Suppose we want the volume per atom of Co4AsC2Cl (P-6m2) to be 10.170 Å³, give or take 0.020 Å³. What pressure is needed? Calculations with PBEsol, using VASP, will tell us. You cannot pick any setting you like, though. A run can be carried out at 0, 2, 4 and 8 GPa only.

We begin at 0 GPa, which gives 10.570 Å³.
At the moment the value is too high. It helps to recall that pressure lowers the volume per atom. Following this, we choose 4 GPa, and the result is 10.361 Å³.
Fitting a straight line to the last two runs puts the target at about 7.7 GPa. Running at the nearest available setting, 8 GPa, we obtain 10.174 Å³.
This lies within the tolerance, so the search is finished after three runs.